## Adjusting share of In replaced by Ga to reach a target lattice parameter c in In4TeSeS2 (P3m1)

This search looks for the share of In replaced by Ga that brings the lattice parameter c of In4TeSeS2 (P3m1) to 16.86 Å within 0.04 Å. All runs use r2SCAN+D3(BJ)-ATM in the unnamed plane-wave code. At present, the calculations can be carried out at 0, 37.5, 62.5, 75 and 100 % only.

The search begins at 37.5 %, which gives 16.56 Å. As the value is below the target and the direction is not yet known, a run at 62.5 % follows. The result is 16.41 Å. Since the value moved the wrong way, 0 % is tried next, with a result of 16.83 Å. Being within the tolerance, this result concludes the search.